**Search among films with (11-20) faces for a given surface energy**

Target: a surface energy of 0.248 J/m² ± 0.040 J/m². Candidates: 14 films with (11-20) faces. Method: PET-OMat-S, UPET 0.3.1, one candidate per run. The mean nearest-neighbour distance of each candidate is known from earlier calculations and is listed below.

| candidate | crystal structure | film | mean nearest-neighbour distance (Å) |
|---|---|---|---|
| NiTeSe(11-20) | P3m1 | 7.4 Å | 2.390 |
| CoNiSi2As2(11-20) | R3m | 6.1 Å | 2.360 |
| CdSiTeC(11-20) | R3m | 3.9 Å | 2.046 |
| AlGa2SbAs2(11-20) | P3m1 | 6.3 Å | 2.510 |
| CoAg(11-20) | R-3m | 4.1 Å | 2.504 |
| NaCoO2(11-20) | R-3m | 8.7 Å | 2.008 |
| MnZnTe2(11-20) | R3m | 4.3 Å | 2.624 |
| NaGeN(11-20) | P6_3mc | 7.8 Å | 2.071 |
| SiSnC2(11-20) | R3m | 8.3 Å | 1.922 |
| AlIn2Sb2N(11-20) | P3m1 | 6.2 Å | 2.376 |
| GaAlAs2(11-20) | R3m | 4.0 Å | 2.423 |
| AlGa2In2P5(11-20) | R3m | 7.9 Å | 2.397 |
| Ga2SbP(11-20) | R-3m | 5.6 Å | 2.594 |
| SnPbTeS(11-20) | R3m | 8.8 Å | 2.771 |

The choice is guided by earlier results for films with (11-20) faces: in most of them, a larger mean nearest-neighbour distance is accompanied by a lower surface energy.

1. The search starts with NaCoO2(11-20), which gives 1.067 J/m².
2. Above target. Next: AlGa2SbAs2(11-20), larger mean nearest-neighbour distance (2.510 Å). Result: 0.547 J/m².
3. This is too high, so a crystal with a larger mean nearest-neighbour distance is taken next: MnZnTe2(11-20), with 2.624 Å. It gives 0.240 J/m².

This crystal is therefore the one sought, and no further candidates are examined.